**Tuning the minimum direct gap of AlIn3O6 (R3) through the biaxial strain in the (0001) plane**

My goal was a minimum direct gap of 3.540 eV for AlIn3O6 (R3), within 0.010 eV, by adjusting the biaxial strain in the (0001) plane. I did the calculations in GPAW at the HSE06@PBE level. The structures themselves come from an earlier relaxation with PBEsol. The settings available to me are -3.6, -2.4, -1.2 and 0 %, and nothing in between.

The first calculation was at 0 %. It came out at 3.445 eV. The value from my first run was too low, and that run had used the last setting available in that direction. That left one side only, so I tried -2.4 % and got 3.610 eV. From a linear estimate based on the last two results, the target should lie near -1.4 %. I ran the closest available setting, -1.2 %, and got 3.539 eV. That falls within the tolerance, so I did not need further runs. It took three runs in all.